The question here is which of the 8 crystals of space group P4/mmm that contain bromine comes to a maximum zone-centre phonon frequency without LO shift of 138 cm⁻¹, to within 4 cm⁻¹. Calculations are done one candidate at a time, with PBEsol in GPAW 26.7.0.

The mean atomic mass of each candidate is already known and is listed below.

```
candidate  mean atomic mass (u)
KBaI2Br                  102.03
Na2BrCl                   40.33
Rb3I2Br                   98.35
Tl2BrF                   126.92
NaYAsBr                   66.68
Na3I2Br                   67.11
Cs3I2Br                  122.07
K3I2Br                    75.17
```

Earlier results for crystals of space group P4/mmm that contain bromine show that those with a higher mean atomic mass mostly have a lower maximum zone-centre phonon frequency without LO shift, and this guided the choice of candidates.

1. A first calculation for Na2BrCl returns 183 cm⁻¹.
2. The value is above the target, so K3I2Br is chosen for its higher mean atomic mass of 75.17 u. Its result is 136 cm⁻¹.

The search ends with this crystal, whose result is within the tolerance.